For GeO2 (rutile), the share of Ge replaced by Se that brings the distance to the site's neighbours to 1.9857 Å within 0.0007 Å was sought through calculations with HSE06 in the unnamed plane-wave code. Only the values 0, 6.25, 12.5 and 25 % can be sampled in the calculations.

At 0 %, the first calculation yielded 1.8849 Å. With the first run placed at the end of the range and its value found to be too low, the settings on one side were excluded. The calculation at 6.25 % followed and gave 1.9843 Å. Continuing in the same direction, a run was made at 12.5 %, which yielded 1.9861 Å. As this falls within the tolerance, no further settings were examined. Interpolation between the runs places exactly 1.9857 Å at about 11.11 %.